The task is to find the biaxial strain in the (100) plane that gives TaNb3C4 (Pmm2) a mean nearest-neighbour distance of 2.235 Å. The result may differ from the target by 0.001 Å. Each run uses PBEsol in the unnamed plane-wave code. Runs can be carried out at 0, +1.2, +2.4 and +3.6 % and at no other settings.

We begin with a run at 0 %. This gives 2.210 Å. At this point the value is too low. The relevant fact is that stretching a crystal usually moves its atoms apart. This points to +2.4 % as the next setting. The run gives 2.228 Å.

By a linear estimate, the target lies at about +3.3 %. We take the nearest available setting, +3.6 %. The result is 2.235 Å. The result lies within the tolerance. The search took three runs in total.